## Screening films that contain indium by ionisation energy

There are 12 films that contain indium to choose from, and the one wanted has an ionisation energy of 5.640 eV, to within 0.030 eV. Its ionisation energy is found by calculations with r2SCAN in VASP, done for one candidate after another. From previous calculations, the band gap is known for all of the candidates. These values are collected in the table.

```
candidate           crystal structure    film  band gap (eV)
ScInN2(010)                      C2/m   8.1 Å           0.18
AlGa2In2P5(11-20)                 R3m   7.9 Å           1.63
Al2InSb2As(010)                    Cm   8.7 Å           1.19
AlInSbP(11-20)                    R3m   6.4 Å           0.67
Ga2In3As3P2(11-20)                R3m   4.1 Å           1.97
In3As2P(100)                     Imm2   6.4 Å           0.80
InN(110)                  zinc blende  14.1 Å           0.44
InAs(10-10)                  wurtzite  14.9 Å           0.72
Al2GaInSb2P2(010)                  Cm   8.3 Å           1.19
Ga2InAsP2(010)                     Cm   4.0 Å           2.07
AlInO3(11-20)                     R3m  11.4 Å           2.18
Ga2InP3(110)                   Cmc2_1  11.6 Å           1.84
```

Earlier results for films that contain indium show that those with a larger band gap mostly also have a higher ionisation energy. This was used to guide the choice of candidates.

For the first candidate, In3As2P(100), the calculated ionisation energy is 5.225 eV.

Since the result is below the target, a crystal with a larger band gap is chosen next. This is Al2InSb2As(010), whose band gap is 1.19 eV, and it gives 5.116 eV.

With Al2InSb2As(010), the value moved away from the target instead of closer, which shows that the band gap does not decide everything. The search therefore continues. Since the result is below the target, a crystal with a larger band gap is chosen next. This is Ga2InP3(110), whose band gap is 1.84 eV, and it gives 5.591 eV.

A linear estimate points to a band gap of about 1.91 eV. Among the remaining crystals, Ga2In3As3P2(11-20) is closest (1.97 eV). For it, 5.520 eV is found.

The result for Ga2In3As3P2(11-20) moved away from the target, against the rule of thumb, so the band gap is not all that counts. The search goes on from here. Since the result is below the target, a crystal with a larger band gap is chosen next. This is Ga2InAsP2(010), whose band gap is 2.07 eV, and it gives 5.629 eV.

This result is close enough to the target of 5.640 eV, so the search ends with this crystal after five runs.